### Screening crystals that contain palladium by their shear modulus

The task is to pick, from 13 crystals that contain palladium, one with a shear modulus of 30 GPa, allowing 2 GPa either way. The shear modulus of each candidate is calculated with r2SCAN in the unnamed code, one at a time. Earlier calculations already give the volume per atom of each candidate, as listed in the following table.

<table>
<tr><th>candidate</th><th>volume per atom (Å³)</th></tr>
<tr><td>TaPd (P4/nmm)</td><td>16.4</td></tr>
<tr><td>TaPd (R-3m)</td><td>16.3</td></tr>
<tr><td>PdPt3Si4 (Pm)</td><td>15.0</td></tr>
<tr><td>AuPdSnSb (P3m1)</td><td>21.8</td></tr>
<tr><td>PdPtGe (I-4m2)</td><td>16.5</td></tr>
<tr><td>PdPtSn2 (P-3m1)</td><td>20.2</td></tr>
<tr><td>TiPdSi (half-Heusler)</td><td>16.6</td></tr>
<tr><td>HfPdRuSi2 (I-4m2)</td><td>15.3</td></tr>
<tr><td>FeNiPd2 (P4/mmm)</td><td>13.3</td></tr>
<tr><td>VPdPt (Pmmm)</td><td>14.2</td></tr>
<tr><td>Zr4NiPd3Sn4 (P-43m)</td><td>20.8</td></tr>
<tr><td>KPdF3 (cubic perovskite)</td><td>15.2</td></tr>
<tr><td>Pd3PtSi4 (Pm)</td><td>14.9</td></tr>
</table>

For crystals that contain palladium, earlier results show that the volume per atom and the shear modulus mostly move in opposite directions, so that a larger volume per atom goes with a lower shear modulus. We used this trend to pick the next candidate.

1. First we calculate TaPd (P4/nmm), which gives 72 GPa.
2. Since we are above the target, we look for a larger volume per atom. For Zr4NiPd3Sn4 it is 20.8 Å³, and the result is 66 GPa.
3. That lies above the target, so we move to AuPdSnSb, which has a larger volume per atom of 21.8 Å³. The calculation gives 29 GPa.

So this is the crystal that was sought, and the search ends at this point.